# Finding the pressure that gives ZnGa4CdO8 (F-43m) a target static permittivity

Question: at which pressure does the static permittivity of ZnGa4CdO8 (F-43m) reach 10.4, within 0.1? Calculations with PBEsol in VASP answer it. Runs are possible only at 0, 5, 10 and 20 GPa.

The search starts at 0 GPa, which gives 11.6. Because the first run already sits at the end of the available range and its result is too high, the search continues on the one remaining side with 5 GPa, which yields 10.9. The linear estimate from the last two runs is about 8.6 GPa, so the next run is at 10 GPa, the nearest setting: 10.3. The result is within tolerance, which ends the search after three runs.